The question is which number of layers brings the electron affinity of SnO (P4/nmm) to 4.14 eV, within 0.06 eV. Calculations with LDA in SIESTA 5.4.2 answer it. Runs are possible only at 1, 2, 3 and 4 layers.

Starting at 1 layer yields 2.49 eV. The first setting lay at the edge of the range. The resulting value was too low. The search could only continue in one direction. It continued with 2 layers. The value there is 3.72 eV. The result moved toward the target but did not reach it. A further step, to 3 layers, gives 4.03 eV. The last step went the right way, but not far enough. The next run goes further, to 4 layers. It gives 4.17 eV. This matches the target within the tolerance. The search ends here.